# Finding the biaxial strain in the (001) plane that gives Be2Cd3Se4S (I-4m2) a wanted mean nearest-neighbour distance

For Be2Cd3Se4S (I-4m2), the mean nearest-neighbour distance is to be brought to 2.401 Å, within 0.002 Å, by choosing the biaxial strain in the (001) plane. Calculations with PBEsol in VASP at different settings settle the question. Calculations are available only at -3, -1.5, 0, +1.5 and +3 %, so the answer has to be chosen from among these settings.

We begin at 0 % and obtain 2.421 Å. As the value we have is too high, we use the fact that stretching a crystal usually moves its atoms apart to decide where to go next. This points to -3 %, for which the calculation gives 2.402 Å. That is the answer: -3 %, with a value of 2.402 Å, meets the target of 2.401 Å, found after two runs.